### Search over share of S replaced by Se for a target mean nearest-neighbour distance in LiGaS2 (I-42d)

At which share of S replaced by Se does the mean nearest-neighbour distance of LiGaS2 (I-42d) come to 2.3476 Å, within 0.0060 Å? We answer this with calculations using WC in GPAW. The setup permits runs at 0, 25, 50, 75 and 100 %. No intermediate or further settings enter the calculation.

We begin with a run at 50 %. It gives 2.3657 Å.

Too high. A single run gives no direction, so we add a run at 75 %, which yields 2.3782 Å.

A linear estimate from the last two runs places the target near 14 %. We run at 25 %, the closest setting available, and obtain 2.3434 Å.

That meets the tolerance, so no further run is needed.